**Strain along [001] under uniaxial stress as a handle on the minimum direct gap of GeO2 (rutile)**

Using LAK in VASP, we vary the strain along [001] under uniaxial stress for GeO2 (rutile) until its minimum direct gap comes to 2.77 eV, within 0.02 eV. The structures used here come from an earlier relaxation with PBEsol. Runs are possible only at the following settings: -3, -2, -1 and 0 %.

We start at 0 % and obtain 2.54 eV. An extreme setting was used first, and the result was too low. The remaining candidates all lie on one side of it. Next is −1 %, with a result of 2.65 eV. From the last two runs, a linear estimate places the target at about −2.1 %. At −2 %, the nearest available setting, we obtain 2.76 eV. This result is close enough to 2.77 eV, so we stop here.